Using PBEsol in the unnamed plane-wave code, we go through 14 crystals of space group Pm-3m one by one, looking for a longitudinal speed of sound of 5.814 km/s within 0.100 km/s. We already have the mean atomic mass for all candidates, as listed below.

```json
[
  {"candidate": "ScIn3N4", "mean atomic mass (u)": 55.68},
  {"candidate": "WO", "mean atomic mass (u)": 99.92},
  {"candidate": "Ce3ZrO8", "mean atomic mass (u)": 53.30},
  {"candidate": "CdNi3N", "mean atomic mass (u)": 60.50},
  {"candidate": "Ca3GeN", "mean atomic mass (u)": 41.37},
  {"candidate": "La4SeS3", "mean atomic mass (u)": 91.35},
  {"candidate": "La3SnO", "mean atomic mass (u)": 110.29},
  {"candidate": "Sr4TeS3", "mean atomic mass (u)": 71.78},
  {"candidate": "Ti3NbC4", "mean atomic mass (u)": 35.57},
  {"candidate": "Ta3WC4", "mean atomic mass (u)": 96.84},
  {"candidate": "NaLi3I4", "mean atomic mass (u)": 68.93},
  {"candidate": "Ca3GeAs", "mean atomic mass (u)": 53.56},
  {"candidate": "Sc3GaO", "mean atomic mass (u)": 44.12},
  {"candidate": "Ca3GeP", "mean atomic mass (u)": 44.77}
]
```

Past results for crystals of space group Pm-3m point the way: a higher mean atomic mass has mostly come with a lower longitudinal speed of sound, and the choice follows from that. Our first calculation is for Ti3NbC4 and gives 9.754 km/s. The value lies above the target, and Ta3WC4, whose mean atomic mass of 96.84 u is higher, is tried next. The result is 6.725 km/s. Being too high, this points towards a higher mean atomic mass. The candidate La3SnO, with a mean atomic mass of 110.29 u, gives 4.209 km/s. Following a straight line through the two latest results, we aim for a mean atomic mass of about 101.71 u. That points to WO (99.92 u), which gives 5.820 km/s. This crystal meets the requirement, which finishes the search after four runs.